We want to find the biaxial strain in the (001) plane that brings the volume per atom of FeNiPt2 (Cmmm) to 12.93 Å³, within 0.02 Å³. The volume per atom is calculated with EAM, using LAMMPS. Calculations can be run only at the following settings: -1, 0, +1 and +2 %.

At 0 %, the first calculation gives 12.70 Å³.

With the result too low, the choice of the next setting follows from the fact that stretching a crystal usually gives it more volume. Running +2 % gives 12.94 Å³.

The value falls within the tolerance of the target, which completes the search in two runs.